Task: among 10 point defects in crystals that contain tungsten, find one with a change in volume per atom of -1.03 %, within 0.07 %. Each candidate is calculated in turn with PBE+D3(BJ) in GPAW 26.7.0.

The table below gives the distance to the site's neighbours for each candidate. The values come from earlier calculations.

```
candidate,crystal structure,defect,mean distance to neighbours (Å)
NbWSe4,P-3m1,"Cl-doped, cell of 36 atoms",2.5151
WMo3Te4S4,Pm,25% P,2.4154
ReWSeS3,P3m1,16.7% P,2.4344
W2Mo2Se5S3,P3m1,"Fe-doped, cell of 36 atoms",2.3760
VWMo2S8,Pmm2,12.5% As,2.5983
W2SeS3,P-6m2,8.33% Ta,2.4459
W3MoS8,P-6m2,16.7% Ta,2.4394
WTeS,P3m1,"P-doped, cell of 36 atoms",2.4351
WMoSeS3,P3m1,8.33% Cl,2.5177
NbW2MoSe8,Pmm2,"S-doped, cell of 24 atoms",2.4159
```

Among point defects in crystals that contain tungsten, earlier results link distance to the site's neighbours and change in volume per atom. A larger distance to the site's neighbours mostly means a larger change in volume per atom. We pick candidates on that basis.

The calculation for W3MoS8 with 16.7% Ta comes first. It gives a change in volume per atom of 0.85 %.

That is too high. So a crystal with a smaller distance to the site's neighbours is next: WMo3Te4S4 with 25% P, with 2.4154 Å. It gives -1.91 %.

Linear estimate for the distance to the site's neighbours: about 2.4231 Å. Nearest remaining candidate: S-doped NbW2MoSe8, with 2.4159 Å. Result: -0.69 %.

Answer: none. After three runs, the wanted distance to the site's neighbours should fall between 2.4154 Å and 2.4159 Å. None of the remaining candidates has a distance to the site's neighbours in that interval. The nearest result was S-doped NbW2MoSe8's, at -0.69 %.